We are looking for a crystal among 10 crystals that contain germanium whose band gap is 3.189 eV, to within 0.100 eV. Each candidate is calculated with SCAN in VASP, one after the other. The crystal structures were relaxed beforehand with PBE, a different method from the one used for these values.

The candidates and their known mean atomic mass are listed in the table.

| candidate | mean atomic mass (u) |
|---|---|
| HfNiSiGe (Pm) | 84 |
| MgZnGe2O6 (R3) | 33 |
| SiGe2Pb (P-4m2) | 95 |
| SiGe (Pmma) | 50 |
| GeSnN2 (Ima2) | 55 |
| Si3Ge (C2/m) | 39 |
| SiGeO4 (Cc) | 27 |
| Si7Ge2Sn3C2 (Cm) | 52 |
| GeO2 (P6_3/mmc) | 35 |
| Si2GeSnO8 (P2/m) | 31 |

Earlier results for crystals that contain germanium show that those with a higher mean atomic mass mostly have a smaller band gap. We use this to guide the choice of candidates. A first run for SiGe yields 0.459 eV. Since the value is too low, we picked SiGeO4, which has a lower mean atomic mass of 27 u. The result is 4.721 eV. Drawing a straight line through the last two results, we expect the target at a mean atomic mass of roughly 35 u. GeO2, with 35 u, is the nearest remaining candidate and gives 3.222 eV. This crystal is the one we were looking for, so the search stops here.